# Searching films with (010) faces for a target electron affinity

Which of 12 films with (010) faces has an electron affinity of 2.42 eV, within 0.10 eV? We calculated the electron affinity with HSE06@PBE in GPAW 26.7.0, one candidate at a time. Structural relaxation had been done with PBEsol before these calculations.

The candidates and their band gap, taken from earlier calculations, are given below.

\begin{tabular}{lrrr}
\hline
candidate & crystal structure & film & band gap (eV) \\
\hline
TaAlO4(010) & Pbcn & 5.6 Å & 6.3 \\
Li3AuS2(010) & Ibam & 16.9 Å & 2.7 \\
CaZrS3(010) & Pnma & 7.4 Å & 2.4 \\
Hf3Sn3Se4O8(010) & – & 7 Å, Se at the surface & 1.4 \\
TaInO4(010) & P2/c & 5.8 Å & 4.6 \\
ZrO2(010) & Pca2\_1 & 15.2 Å & 5.2 \\
KAgO2(010) & P2\_1/c & 3.7 Å & 3.0 \\
YTaO4(010) & P2\_1/c & 7.4 Å & 5.4 \\
Mg3ZnO4(010) & C2/m & 4.5 Å & 2.3 \\
GePbSeS(010) & Pmn2\_1 & 11.5 Å & 1.0 \\
Al3AsP2(010) & Imm2 & 5.9 Å & 0.8 \\
MgGeAs2(010) & Pna2\_1 & 8.4 Å & 1.7 \\
\hline
\end{tabular}

Earlier results for films with (010) faces show that those with a larger band gap mostly have a smaller electron affinity. We used this to guide the choice. We began with Hf3Sn3Se4O8(010), which gives 4.85 eV. To lower the result, we chose TaAlO4(010), whose band gap is larger (6.3 eV). This gives 2.44 eV. Its value matches 2.42 eV within the tolerance, so this crystal is the one we looked for.